The target is an ionisation energy of 5.688 eV, within 0.030 eV. There are 13 films that contain iodine to choose from. Each is calculated in turn with PBEsol in VASP 6.6.1. We start from known values of the mean nearest-neighbour distance. Earlier calculations give them for all candidates, as listed below.

```
candidate        crystal structure                     film  mean nearest-neighbour distance (Å)
Cs2ZrI6(111)                 Fm-3m                   20.0 Å                                3.103
NaI(110)                 rock salt                    9.0 Å                                3.090
LiI(110)                 rock salt                    8.4 Å                                2.756
Li3Cu2I5(110)                    –  10 Å, Cu at the surface                                2.711
RbPbI3(010)                   Pnma                    4.7 Å                                3.106
KI(001)                  rock salt                   14.0 Å                                3.486
BaSrI2F2(11-20)               R-3m                    4.3 Å                                2.810
KMgNiIO6(11-20)               P312                    5.2 Å                                1.954
CsK2I3(110)                      –   10 Å, K at the surface                                3.715
KIO3(100)                   P2_1/m                    8.3 Å                                1.999
Hg2AsI(11-20)                  R3m                    6.7 Å                                2.589
InI(010)                         –  12 Å, In at the surface                                3.191
TlI(110)                         –  15 Å, Tl at the surface                                3.496
```

Among films that contain iodine, a larger mean nearest-neighbour distance mostly goes with a lower ionisation energy. This follows from earlier results and guides the search.

1. First, LiI(110) is calculated. The result is 5.849 eV.
2. Too high. A crystal with a larger mean nearest-neighbour distance is next. NaI(110) has 3.090 Å and gives 5.704 eV.

The value fits the target within the tolerance. The search ends after two runs.